The density of Si3Sn2C (P3m1) as we varied the biaxial strain in the (0001) plane

What we set out to find was the biaxial strain in the (0001) plane that brought the density of Si3Sn2C (P3m1) to 4.37 g/cm³ within 0.01 g/cm³, using PBEsol calculations in Quantum ESPRESSO 7.5. Only the settings 0, +1.5, +3 and +4.5 % are admissible for the calculations.

Our first try was at 0 %, which came out at 4.47 g/cm³. At this point the value was too high. We knew that stretching a crystal usually lowers its density, so we moved to +3 %, which gave 4.27 g/cm³. A straight line through the last two runs reached the target at about +1.5 %. The nearest setting available was +1.5 %, and it gave 4.37 g/cm³. That fell inside the tolerance, and we were done after three runs.